**Matching a desired formation energy within crystals that contain niobium**

The aim is to find, among 11 crystals that contain niobium, a crystal whose formation energy is -0.802 eV/atom within 0.060 eV/atom. Each candidate is calculated in turn with r2SCAN in the unnamed plane-wave code.

For each candidate, the mean nearest-neighbour distance has been calculated before. These values are summarised in the table that follows.

```
candidate      structure  mean nearest-neighbour distance (Å)
ZrTa8Nb              P-1                                2.846
Nb3Ir3Si2GeSn         Pm                                2.493
Ta3NbB4            Pm-3m                                2.295
Mg2HfNbO6         P4/mmm                                2.145
NbPb2SbO6           Pmm2                                2.037
Hf2Nb4C3            C2/m                                2.204
Zr2HfNbW4Si8          Pm                                2.551
Ta5NbC2N              P1                                2.167
NbWMo2              P2/m                                2.750
TaNbW2             F-43m                                2.792
HfTa2NbC4           C2/m                                2.235
```

We rely on a trend found in earlier results for crystals that contain niobium. A larger mean nearest-neighbour distance there mostly comes with a higher formation energy. This trend informs which candidate to try.

The search starts with Mg2HfNbO6, which gives -2.561 eV/atom.

The value lies below the target. The next choice is TaNbW2, with a larger mean nearest-neighbour distance of 2.792 Å. It gives -0.063 eV/atom.

A linear estimate gives a mean nearest-neighbour distance of about 2.601 Å. Among the remaining candidates, Zr2HfNbW4Si8 comes closest at 2.551 Å. It gives -0.359 eV/atom.

A straight line through the last two results puts the target at a mean nearest-neighbour distance of about 2.190 Å. Of the remaining candidates, Hf2Nb4C3 comes nearest, with 2.204 Å. It gives -0.656 eV/atom.

This result is too high, so the next candidate should have a smaller mean nearest-neighbour distance. It is Ta5NbC2N, with a mean nearest-neighbour distance of 2.167 Å, and gives -0.800 eV/atom.

The result agrees with the target of -0.802 eV/atom within the tolerance. This crystal is the one looked for.